# Zr2TiSiO8 (I-4m2) and the biaxial strain in the (001) plane needed for a target volume per atom

To find where the volume per atom of Zr2TiSiO8 (I-4m2) comes to 11.474 Å³, within 0.030 Å³, we vary the biaxial strain in the (001) plane and calculate each setting with rigid-ion Morse in LAMMPS. We can compute the crystal only at -2, -1, 0, +1 and +2 %.

At -2 %, the calculation returns 11.328 Å³. The value so far is too low. Since stretching a crystal usually gives it more volume, the next run moves to -1 %, which gives 11.482 Å³.

This result lies close enough to the target of 11.474 Å³, and the search ends after two runs. Interpolating between the runs, exactly 11.474 Å³ would fall at about -1.05 %.